### The strain along the line at right angles to a shortest lattice vector under uniaxial stress at which AlHO2 (single layer) reaches the wanted band gap

In this part we want to find the strain along the line at right angles to a shortest lattice vector under uniaxial stress at which the band gap of AlHO2 (single layer) reaches 4.290 eV, within 0.005 eV. To answer this we ran calculations with PBEsol in GPAW. The calculations could be done at -1.2, 0, +1.2 and +2.4 % only.

The first run, at 0 %, gives 4.334 eV. Since this is too high and we do not yet know which way the value changes, we also ran +2.4 %, which gives 4.396 eV. A straight line through the last two runs reaches the target at about -1.7 %. The nearest setting we can use is -1.2 %, and it gives 4.292 eV. That is within the tolerance, so the search stops here.